## Tuning FeSi (P2_13) to a wanted volume per atom by varying the strain along [111] under uniaxial stress

The question is at which strain along [111] under uniaxial stress the volume per atom of FeSi (P2_13) reaches 10.74 Å³, within 0.01 Å³. I answered it with PBEsol calculations in VASP. For this one, runs can be done at -1.6, -0.8, 0, +0.8 and +1.6 % and nowhere in between.

A first calculation at 0 % comes out at 10.69 Å³.

The value so far is too low. Since stretching a crystal usually gives it more volume, the next setting to try is +0.8 %, and that gives 10.74 Å³.

That is within the tolerance, so the search stops here.